### How to tune the mean nearest-neighbour distance of Zr2TiGeO8 (Cm) through the pressure

Here we search for the pressure that gives Zr2TiGeO8 (Cm) a mean nearest-neighbour distance of 1.876 Å, to within 0.002 Å. The calculations are done with PBEsol, using SIESTA 5.4.2. The settings available to us are limited to 0, 5, 10, 15 and 20 GPa, so the search has to stay within these values.

To start, we run the calculation at 20 GPa. It gives 1.857 Å.

The value so far is too low. We know that pressure usually brings the atoms closer together, so the next setting should lie on the side this points to. We try 10 GPa, which gives 1.875 Å.

That result lies within the tolerance, and we can stop here. The search took two runs.